Matching a wanted formation energy within crystals that contain aluminium

The goal is a formation energy of -1.119 eV/atom, within 0.040 eV/atom, found among 12 crystals that contain aluminium. The formation energy of each candidate is calculated in turn with PET-OMat-S in UPET 0.3.1. We have the mean nearest-neighbour distance for all candidates from earlier calculations. They are listed here.

| candidate | structure | mean nearest-neighbour distance (Å) |
|---|---|---|
| Al4Co3Ni | R3 | 2.40 |
| LaAl2As2 | P-3m1 | 2.68 |
| Ti4Al2BiSb | Pmmm | 2.82 |
| NbAl2 | Fddd | 2.76 |
| MnAl2Si | P6_3/mmc | 2.46 |
| AlGaInSb3 | Imm2 | 2.73 |
| K2NaAlAsP | Ima2 | 2.83 |
| Al3NiRu | I4mm | 2.53 |
| Al5B3N8 | Cm | 1.70 |
| Al2B3N5 | C2 | 1.65 |
| HfAlC2 | P-6m2 | 2.15 |
| Al2Ga2PN3 | Pm | 1.98 |

In earlier results for crystals that contain aluminium, the formation energy was mostly higher where the mean nearest-neighbour distance was larger. This helps decide which candidate to try.

For Ti4Al2BiSb, the first candidate, the calculation gives -0.184 eV/atom.

The result is too high. We move to Al5B3N8, whose mean nearest-neighbour distance is smaller at 1.70 Å, and get -1.108 eV/atom.

Found it after two runs. The search ends.